### The volume per atom of Sc2GeTe3Se (Imm2) as a function of share of Te replaced by S

The question is this. At which share of Te replaced by S does the volume per atom of Sc2GeTe3Se (Imm2) reach 20.45 Å³, within 0.30 Å³? We answer it with calculations using PET-OMAD-S in UPET. Only a fixed set of settings can be run: 0, 33.3, 66.7 and 100 %.

The search begins at 33.3 %, and this run gives 24.95 Å³.
The result is too high, but one point alone does not show the direction. A second run at 0 % gives 26.87 Å³.
The last change went the wrong way. The next setting, 66.7 %, lies on the other side and yields 22.73 Å³.
That step brought us closer but did not reach the target. We go on to 100 % and obtain 20.61 Å³.
We are now within the tolerance, and the search is complete.